Runs with PBEsol in VASP are to find the share of Pt replaced by Pd at which the volume per atom of Cs2Pt3S4 (Fmmm) is 26.409 Å³, within 0.020 Å³. The settings are limited to 0, 33.3, 66.7 and 100 %.

Start at 66.7 %, giving 26.107 Å³.

The result is too low. To find the direction, a run at 100 % follows: 25.931 Å³.

A straight line through the last two results points to about 10 %. 0 % is the nearest setting and gives 26.405 Å³.

This is within tolerance, and the search ends after three runs.

The runs described above are listed below in the order they were made.

```
share replaced (%),volume per atom (Å³)
66.7,26.107
100,25.931
0,26.405
```